Finding the right pressure for the density of states near the Fermi level of TaWTe3S (P3m1)

We looked for the pressure that brings the density of states near the Fermi level of TaWTe3S (P3m1) to 0.63 states/eV per atom, with a tolerance of 0.01 states/eV per atom, using LDA+SOC in GPAW. The structures we used were relaxed beforehand with a different method, rev-vdW-DF2. The runs were limited to 0, 2, 4 and 6 GPa, so no other settings were available to us.

We started at 6 GPa and got 0.67 states/eV per atom.
The value from the first run, at the extreme setting, was too high. With only one direction left to go, we moved on to 4 GPa. This run gave 0.64 states/eV per atom.
That is within the tolerance, so the search stops here.